# The share of Hg replaced by Mg at which ZnHgS2 (R3m) reaches a set density

The task is to find the share of Hg replaced by Mg at which the density of ZnHgS2 (R3m) reaches 4.27 g/cm³, within 0.20 g/cm³. Calculations with PBEsol in VASP answer this. Calculations are available only at 0, 25, 50, 75 and 100 %.

The first run is at 25 %. It gives 5.44 g/cm³. The value so far is above the target. The direction of change is not yet known. A second run at 75 % gives 3.88 g/cm³. The results at 25 % and 75 % bracket the target. A run at 50 % lies between them. It yields 4.68 g/cm³. Between 50 % and 75 % there is no further setting. Their results enclose the target of 4.27 g/cm³. Neither lies within the tolerance. 75 % is closest, with 3.88 g/cm³. The target would be reached at about 63 % on a straight line.